## The net spin moment per atom of crystals of space group Fm-3m and the selection of a candidate

The question here is which of 11 crystals of space group Fm-3m has a net spin moment per atom of 0.220 μB, within 0.040 μB. The net spin moment per atom is calculated for one candidate at a time with WC in SIESTA 5.4.2. The crystal structures had been relaxed beforehand with PBEsol.

For each candidate, the density of states near the Fermi level is already known from earlier calculations and is given in the following table.

```
candidate,DOS within 0.2 eV of the Fermi level (states/eV per atom)
La2AlFeO6,0.63
Sr2CuWO6,0.37
Rb2OsBr6,0.55
La2AlRuO6,0.39
AlFe3,0.84
TaRuSn2O6,0.41
Ca2CuWO6,0.36
K2MoCl6,0.54
Ba2CaOsO6,0.54
MnNi6Pt,1.15
CoNi6Pt,1.51
```

Among crystals of space group Fm-3m, a higher density of states near the Fermi level has mostly gone with a larger net spin moment per atom in earlier results, and the choice of candidates follows this.

With TaRuSn2O6 as the first candidate, the result is 0.048 μB.

Too low a result points to a higher density of states near the Fermi level, and K2MoCl6, at 0.54 states/eV per atom, is calculated next, yielding 0.222 μB.

Since the result is close enough to the target of 0.220 μB, this is the crystal sought, found after two runs.